Searching crystals of space group Fm-3m for a target mean nearest-neighbour distance

Which of 10 crystals of space group Fm-3m has a mean nearest-neighbour distance of 2.0975 Å, within 0.0400 Å? The mean nearest-neighbour distance is calculated for one candidate at a time, with r2SCAN in VASP.

Candidates and their known mean atomic mass:

```
candidate   mean atomic mass (u)
K3MoF6                        33
Cs2NaAlCl6                    53
Na3YBr6                       64
AuPt7                        195
K2PbClF6                      43
SrSn2PbO6                     63
LaAg3                        116
Cs2SnI6                      127
TiGe2SnO6                     41
Rb2NaRhF6                     41
```

Guide for this search: among crystals of space group Fm-3m, those with a higher mean atomic mass mostly have a larger mean nearest-neighbour distance. This comes from earlier results.

The search starts with LaAg3, which gives 3.0914 Å. The value is too high, so the search moves to a lower mean atomic mass. TiGe2SnO6 has 41 u, and its result is 2.1065 Å. This is the crystal the search was for. The search ends.